Minimum direct gap of W2MoS6 (single layer) as a function of strain along a shortest lattice vector under uniaxial stress

We asked at which strain along a shortest lattice vector under uniaxial stress the minimum direct gap of W2MoS6 (single layer) reaches 1.992 eV, to within 0.010 eV, and answered this with HSE03 calculations in VASP. The crystal structures used here had been relaxed beforehand with PBEsol. The setting can take only the values 0, +1.2, +2.4 and +4.8 %, and no other values were available for the calculations.

A first run at 0 % gives 2.284 eV. Because the first run was made at an extreme setting and its value came out too high, the search can move in one direction only. With +2.4 %, the result is 2.146 eV. Fitting a straight line to the last two points gives an estimate of about +5.1 %. The next run is at the nearest available setting, +4.8 %, and gives 1.987 eV. With this, the target of 1.992 eV is met within the tolerance, and the search is finished after three runs.

To make the procedure easier to follow, the runs described above are listed here in the order they were made.

```
strain (%),minimum direct gap (eV)
0,2.284
2.4,2.146
4.8,1.987
```